The question is at which biaxial strain in the (0001) plane the volume per atom of HgPbO3 (R32) reaches 14.75 Å³, within 0.02 Å³. Calculations with PBEsol in CP2K 2026.2 are used to answer it. No settings other than -2, -1, 0, +1 and +2 % could be computed in this series.

At +1 %, the result was 14.96 Å³. Since the value so far is too high and stretching a crystal usually gives it more volume, the search continued with 0 %. This run gave 14.85 Å³. A linear estimate from the last two results places the target near -0.9 %. The run at -1 %, the closest setting available, gave 14.74 Å³. The target is thus met within the tolerance, and the search concludes.